# Finding the biaxial strain in the (001) plane at which ZrHfO4 (P-4m2) reaches a target volume per atom

Calculations with PET-OMat-S in UPET 0.3.1 are used to determine the biaxial strain in the (001) plane at which the volume per atom of ZrHfO4 (P-4m2) equals 11.576 Å³, within a tolerance of 0.030 Å³. Calculations can be carried out only at the following settings: -1, 0, +1 and +2 %.

The first run, at 0 %, gives 11.400 Å³. Because the current value is too low and stretching a crystal usually gives it more volume, the setting is moved accordingly. The run at +1 % gives 11.582 Å³. Since this is within the tolerance, the search is complete. By interpolation, the setting giving exactly 11.576 Å³ is about +0.97 %.